Among 14 crystals of space group P3m1, we want the one that reaches a minimum direct gap of 0.65 eV, within 0.06 eV. We compute the minimum direct gap with r2SCAN+D3(BJ) in VASP 6.6.1, one crystal after another. The structures we start from come out of an earlier relaxation with PBE+D3(BJ), not with the method used here.

We start with what we have, the mean atomic mass of every candidate:

```
candidate,mean atomic mass (u)
Na2CuBr2Cl,50.80
CuBiSbCl,107.43
Ga3InSe2S2,68.26
MgZnAsCl,50.01
ZnPbSeS,95.90
Al3Ga5Se6S2,60.47
Al4Se3S,47.11
AlBN2,16.45
Ga3InSe3S,74.12
In4TeSeS2,91.25
SiPbP2,74.31
Al2Ga5InTe8,96.14
InSbPN,70.39
Ga4Te3Se,92.58
```

Here the mean atomic mass helps us. For crystals of space group P3m1, earlier results show that a higher mean atomic mass mostly means a smaller minimum direct gap, so we pick candidates accordingly. We try Ga3InSe3S first and find 1.23 eV. That is too high, so we pick a crystal with a higher mean atomic mass: Ga4Te3Se, at 92.58 u, which gives 0.60 eV. This crystal meets 0.65 eV, and we need to look no further.